# Adjusting biaxial strain in the (001) plane to reach a set volume per atom in MnFeCo2Ni4 (Pmm2)

The aim was to find the biaxial strain in the (001) plane at which the volume per atom of MnFeCo2Ni4 (Pmm2) reached 10.75 Å³, within 0.01 Å³. Calculations with PBEsol in VASP 6.6.1 were used to answer this. The set of settings at which runs could be made was restricted to 0, +0.75, +1.5 and +2.25 %.

The first run, at 0 %, gave 10.61 Å³. The current value was too low, and stretching a crystal usually gives it more volume. Accordingly, +0.75 % was chosen as the next setting. Its run gave 10.68 Å³. A linear estimate from the last two runs put the target at about +1.50 %, so the next run was made at the nearest available setting, +1.5 %. It gave 10.75 Å³. With the result within the tolerance around the target of 10.75 Å³, the search was complete after three runs.